Among 13 crystals of space group Pmmm, the task is to find one with a Young's modulus of 367.06 GPa, within 9.00 GPa. Candidates were run with MACE-MPA-0 in MACE 0.3.16, one by one. The volume per atom of each candidate is known from earlier calculations and listed below.

| candidate | volume per atom (Å³) |
|---|---|
| Zr2Al12WMo | 15.842 |
| Ti3NbN4 | 9.874 |
| FeCoPdPt | 13.803 |
| MnPd2Pt2Ru3 | 14.478 |
| MnNiPdPt | 14.036 |
| CoNiPdPt | 13.443 |
| VNiPt | 13.184 |
| Co2Ni3Pt3 | 12.945 |
| TiAl2Mo | 15.501 |
| TaNb3O8 | 12.192 |
| NbMnB4 | 8.713 |
| ScZrGa2 | 18.821 |
| CoNiPt2 | 13.514 |

Earlier data on crystals of space group Pmmm point the way here. Those with a larger volume per atom mostly show a lower Young's modulus. Starting with VNiPt, the calculated Young's modulus is 260.51 GPa. The value falls short, which points to a crystal with a smaller volume per atom. Next is NbMnB4 (8.713 Å³), giving 387.56 GPa. A linear estimate from the last two results points to a volume per atom near 9.434 Å³. The closest remaining candidate is Ti3NbN4, at 9.874 Å³, which yields 361.00 GPa. That settles it. This crystal is the one looked for, after three runs in total.